# The maximum zone-centre phonon frequency without LO shift of crystals that contain hafnium: selecting a candidate with a desired value

The search covers 13 crystals that contain hafnium, of which one with a maximum zone-centre phonon frequency without LO shift of 464.4 cm⁻¹, to within 20.0 cm⁻¹, is required. Each candidate is calculated individually with r2SCAN in the unnamed plane-wave code.

For each candidate, the mean nearest-neighbour distance has been determined in earlier calculations. These values are collected below.

```
candidate     structure  mean nearest-neighbour distance (Å)
HfRu2Ge          P4/mmm                                2.681
ZrHfSiC          P4/mmm                                2.516
Ba2HfPbO6        P4/mmm                                2.271
HfSi               Cmmm                                2.705
HfZnF6              R-3                                2.005
ScHfN2             R-3m                                2.248
Hf2CO             P-3m1                                2.271
ZrHfTi2N4         I-4m2                                2.181
HfSi2SnO8         I-4m2                                1.705
Na2HfZnO4          C2/m                                2.171
Zr2HfTiS8         I-42m                                2.439
HfRhP      half-Heusler                                2.568
HfSi2            I4/mmm                                2.666
```

Previous results for crystals that contain hafnium indicate that the maximum zone-centre phonon frequency without LO shift is mostly lower where the mean nearest-neighbour distance is larger. This relation informs the selection.

The search begins with Hf2CO, whose maximum zone-centre phonon frequency without LO shift is calculated to be 633.0 cm⁻¹. The result lies above the target. A candidate with a larger mean nearest-neighbour distance is therefore selected, namely ZrHfSiC, at 2.516 Å, and its calculation yields 468.3 cm⁻¹. The result matches the target of 464.4 cm⁻¹, so this crystal is the one sought.